Among 13 crystals of three elements, the workflow searches for one with a minimum direct gap of 1.15 eV within 0.10 eV. The minimum direct gap is obtained from PBE0 calculations in PySCF 2.15.1, one candidate at a time. Before these calculations, the structures had been relaxed with a different method, r2SCAN.

The search is guided by the mean atomic mass, which is known for each candidate and listed here.

```
candidate                  mean atomic mass (u)
GaB2As3 (P3m1)                            52.68
Ga3InN4 (P3m1)                            47.50
SiGeO4 (F-43m)                            27.45
SnPb3S4 (Cmmm)                           108.57
BaTiO3 (cubic perovskite)                 46.64
LaTeCl (P4/nmm)                          100.65
Ga3AsN4 (P3m1)                            42.51
Al2GaSb3 (I-4m2)                          81.49
BaCu2S2 (I4/mmm)                          65.71
KSnI3 (cubic perovskite)                 107.70
VFeBi (half-Heusler)                     105.26
BaTiO3 (P4mm)                             46.64
Al2BSb3 (I-4m2)                           71.68
```

In earlier results for crystals of three elements, the minimum direct gap mostly falls as the mean atomic mass rises, so that a higher mean atomic mass goes with a smaller minimum direct gap. The candidates are chosen accordingly.

The first candidate is Al2GaSb3, with a calculated minimum direct gap of 1.90 eV.

To bring the value down, the next candidate should have a higher mean atomic mass. The choice is LaTeCl, at 100.65 u, which gives 1.80 eV.

The result is above the target. The search therefore moves to a crystal with a higher mean atomic mass, KSnI3 (107.70 u), which gives 1.15 eV.

The search is complete after three runs, because this crystal matches the target within the tolerance.